For Zn3Al2Pd3 (Pmm2), the question is what pressure gives a volume per atom of 14.390 Å³, within 0.060 Å³. Runs at different settings were calculated in VASP 6.6.1 with PBE. Only a fixed set of settings is available for the runs, namely 0, 3, 6, 9 and 12 GPa.

Starting at 0 GPa, the calculated value is 14.765 Å³. Because pressure lowers the volume per atom, and the value at this point is too high, it makes sense to move to 3 GPa. This run gave 14.426 Å³. The result is within the tolerance, so the search is complete after two runs.